This search fixes the biaxial strain in the (100) plane for which TaNbW2As8 (Cm) reaches a mean nearest-neighbour distance of 2.5354 Å, give or take 0.0030 Å. Calculations: PBEsol, VASP. We can run the calculations only at -3, -2, -1 and 0 %.

We begin with 0 %, which yields 2.5698 Å. So far the value is too high, and stretching a crystal usually moves its atoms apart. This points to -1 % as the next setting. It gives 2.5530 Å. Drawing a straight line through the last two points puts the target near -2.0 %. At -2 %, the nearest option, we obtain 2.5346 Å. This meets the target of 2.5354 Å, so no further runs are needed.